Here the question was which of 12 crystals that contain aluminium reaches a refractive index of 1.9, to within 0.1. The candidates were done one after another with r2SCAN in the unnamed code.

Previous calculations provide the band gap of all candidates, as follows:

| candidate | structure | band gap (eV) |
|---|---|---|
| Zn2AlAgSe2S2 | Fmm2 | 1.984 |
| AlGa2N3 | Imm2 | 2.958 |
| AlGaSe5 | I-4 | 1.954 |
| Al5GaAs6 | Pmm2 | 1.782 |
| Zn2AlInO5 | P6_3/mmc | 2.147 |
| Al4AsP3 | Cm | 1.808 |
| Mg2AlAgS4 | I-42m | 2.946 |
| LiAlO2 | R-3m | 7.467 |
| YAlO3 | P6_3/mmc | 4.370 |
| AlAgSe2 | I-42d | 1.786 |
| Al2CuAgS4 | I-42m | 1.822 |
| Al2GaAg3O6 | C2/m | 1.647 |

For crystals that contain aluminium, earlier results suggest a trend: the band gap and the refractive index tend to move in opposite directions, so those with a larger band gap mostly have a lower refractive index. This guides which one to pick. The search begins with AlGaSe5. Its refractive index is 2.9. The result is above the target. I therefore moved to a crystal with a larger band gap, namely LiAlO2 (7.467 eV), which gives 1.7. That is too low, so the next candidate should have a smaller band gap: AlGa2N3, with a band gap of 2.958 eV. It gives 2.2. Too high, so the next choice is a crystal whose band gap is larger. That is YAlO3, at 4.370 eV, and it comes out at 1.9. That is close enough to 1.9, so the search stops with this crystal.